## Biaxial strain in the (110) plane as a route to a target density in Ba3TiO5 (I4/mcm)

At which biaxial strain in the (110) plane does the density of Ba3TiO5 (I4/mcm) reach 5.41 g/cm³, within 0.01 g/cm³? Calculations with PBE in VASP answer this. The search is limited to the settings -1, -0.5, 0, +0.5 and +1 %, since runs are possible there and nowhere else.

Starting at 0 %, the calculation gives 5.43 g/cm³. The current result is too high, and stretching a crystal usually lowers its density. The search therefore continues with +1 %, which gives 5.37 g/cm³. By a linear estimate from the last two runs, the target lies at about +0.33 %. The next run uses the nearest setting, +0.5 %, and gives 5.40 g/cm³. That meets the target within the tolerance, so the search finishes with three runs.